Screening the c-axis thermal expansion coefficient at 300 K of elemental crystals

To find a crystal with a c-axis thermal expansion coefficient at 300 K of 7.7 ×10⁻⁶/K within 0.9 ×10⁻⁶/K among 13 elemental crystals, candidates are calculated one after another with PBEsol in VASP. Earlier calculations give the bulk modulus of each candidate, listed in the table below.

```
candidate	bulk modulus (GPa)
As (R-3m)	56.5
Ti (P6/mmm)	119.6
Sr (hcp)	12.0
La (P6_3/mmc)	26.9
Li (R-3m)	13.8
Ir (hcp)	387.8
Si (I4_1/amd)	116.0
Ca (P6_3/mmc)	18.0
Rh (P6_3/mmc)	296.3
Tc (hcp)	330.2
C (P6_3/mmc)	451.3
Si (P6_3/mmc)	93.8
Rh (R-3m)	295.5
```

Earlier results for elemental crystals show that those with a higher bulk modulus mostly have a smaller c-axis thermal expansion coefficient at 300 K, and this guides the choice of candidates.

The search opens with Li, at 41.3 ×10⁻⁶/K. With the result above the target, the search moves to a higher bulk modulus and takes C (451.3 GPa), which gives 1.1 ×10⁻⁶/K. Joining the last two points by a straight line gives about 379.5 GPa as the bulk modulus for the target. Among those left, Ir at 387.8 GPa is nearest, with a result of 6.6 ×10⁻⁶/K. The last two results, taken along a straight line, suggest a bulk modulus of roughly 375.1 GPa. Among the candidates left, Tc with 330.2 GPa is the closest match and gives 6.3 ×10⁻⁶/K. With Tc, the result moved the wrong way, a sign that the bulk modulus does not determine everything. The search proceeds nonetheless. The next candidate, Rh (P6_3/mmc), has a lower bulk modulus of 296.3 GPa, chosen because the last result was too low. Its result is 8.3 ×10⁻⁶/K. This is the crystal that matches 7.7 ×10⁻⁶/K, found after five runs.